**SrSe (rock salt): the share of Se replaced by Te for a given longitudinal speed of sound**

Wanted is the share of Se replaced by Te at which the longitudinal speed of sound of SrSe (rock salt) comes to 4.3 km/s, give or take 0.1 km/s. The answer comes from calculations with PBEsol in VASP. The available settings are limited to 0, 25, 50, 75 and 100 %.

The first run, at 25 %, gives 4.1 km/s. The value is too low. A single run gives no direction, so the next try is at 50 %. The result is 3.9 km/s. That moved away from the target. So the search turns to the other side, at 0 %, which gives 4.3 km/s. This is within the tolerance. The search ends.